Which of 14 crystals that contain arsenic has a Young's modulus of 94 GPa, within 3 GPa? The Young's modulus is calculated for one candidate at a time with MACE-MPA-0 in MACE 0.3.16. The table lists the volume per atom of every candidate, taken from earlier calculations.

| candidate | volume per atom (Å³) |
|---|---|
| GaInAs2 (P4/mmm) | 21.4 |
| Ga6AsP5 (C2) | 21.3 |
| GaTlAsP (I-4m2) | 25.7 |
| MnAsPO6 (P312) | 10.4 |
| Al2SbAs (Cm) | 26.3 |
| Al5Sb2As3 (R3m) | 25.7 |
| Al2InBAs4 (Cm) | 22.6 |
| NaScMn4As4 (C2/m) | 16.5 |
| AlGaIn3As5 (R3m) | 27.2 |
| BiSb2As5Te6 (Pm) | 29.3 |
| Ga2In3Sb4As (R3m) | 32.4 |
| MnPtAs (P4_2/mmc) | 18.4 |
| Al4GaAs4P (R3m) | 22.9 |
| Nb2AsPO10 (P-4m2) | 13.3 |

Trend from earlier results, limited to crystals that contain arsenic: larger volume per atom, mostly lower Young's modulus. Candidates are picked accordingly.

The first candidate is BiSb2As5Te6, with a calculated Young's modulus of 40 GPa. Too low. The next choice is Ga6AsP5, whose volume per atom is smaller at 21.3 Å³. It yields 108 GPa. From the last two points, a linear estimate points to a volume per atom of roughly 22.9 Å³. Al4GaAs4P, with 22.9 Å³, is the nearest candidate left. Its result is 95 GPa. This crystal meets the criterion, so no further candidates are checked.